## A search of crystals that contain germanium for a chosen maximum zone-centre phonon frequency without LO shift

The aim is to identify, among 11 crystals that contain germanium, a crystal with a maximum zone-centre phonon frequency without LO shift of 240 cm⁻¹ within 30 cm⁻¹, calculating the maximum zone-centre phonon frequency without LO shift of one candidate after another with MACE-MPA-0 in MACE 0.3.16. For each candidate, the table gives the mean atomic mass, which is known in advance.

| candidate | structure | mean atomic mass (u) |
|---|---|---|
| Ga2SiGeO7 | Cm | 32 |
| SiGe | Ama2 | 50 |
| Zr3GeO8 | P-4m2 | 40 |
| TiSi2GeO8 | Imm2 | 25 |
| PdPt5Si5Ge | Pmm2 | 108 |
| Ni5Ru2Si2Ge2 | P3m1 | 63 |
| Sr3GeSe | P3m1 | 83 |
| Ge2Sb2Te3S2 | Cm | 93 |
| GeSiC2 | P-4m2 | 31 |
| Ni3PdSiGe | P2_1/m | 64 |
| Ge3Pb2C5 | C2 | 69 |

Among crystals that contain germanium, a higher mean atomic mass has generally gone together with a lower maximum zone-centre phonon frequency without LO shift in earlier results, which helps to decide which candidate to try. The search opens with Ni3PdSiGe, for which the result is 354 cm⁻¹. As the result is too high, the search moves to a higher mean atomic mass and takes Ge3Pb2C5 (69 u), which comes out at 575 cm⁻¹. The result for Ge3Pb2C5 moved away from the target, against the rule of thumb, so the mean atomic mass is clearly not all that counts. The search continues nonetheless. Since the result lies above the target, the next candidate should have a higher mean atomic mass. The crystal Ge2Sb2Te3S2, with 93 u, gives 248 cm⁻¹. This meets the target of 240 cm⁻¹ within the tolerance, so this crystal is the match, after three runs.